Using VASP 6.6.1 with B3LYP, we calculate the minimum direct gap of one candidate at a time until one of the 12 crystals that contain aluminium comes within 0.20 eV of 8.14 eV. The structures used here had already been relaxed with another method, PBEsol. For every candidate we already know the mean atomic mass, as the following table shows.

| candidate | structure | mean atomic mass (u) |
|---|---|---|
| Sc2AlGaO6 | Cm | 28.3 |
| Ta3Al3N8 | Pm | 52.6 |
| YAlIn2O6 | R3 | 44.2 |
| AlInP2 | R3m | 50.9 |
| ScAlN2 | P4/mmm | 25.0 |
| Al2O3 | R-3 | 20.4 |
| AlIn3As4 | P3m1 | 83.9 |
| AlGa2As3 | Imm2 | 65.2 |
| La2YAlO6 | Amm2 | 49.0 |
| Sc2AlGaN4 | P3m1 | 30.3 |
| AlGaIn2As4 | R3m | 78.3 |
| YAlInN3 | P3m1 | 45.5 |

We can use what is known about crystals that contain aluminium. In earlier results, those with a higher mean atomic mass mostly had a smaller minimum direct gap, and we choose the next candidate accordingly.

1. Our first calculation is for AlIn3As4, with a result of 1.19 eV.
2. To bring the result up, we pick a crystal with a lower mean atomic mass, namely ScAlN2 at 25.0 u. The calculation gives 2.29 eV.
3. Too low. We therefore choose Al2O3, with a lower mean atomic mass of 20.4 u, and obtain 8.13 eV.

So this crystal fits the target within the tolerance, and we stop here.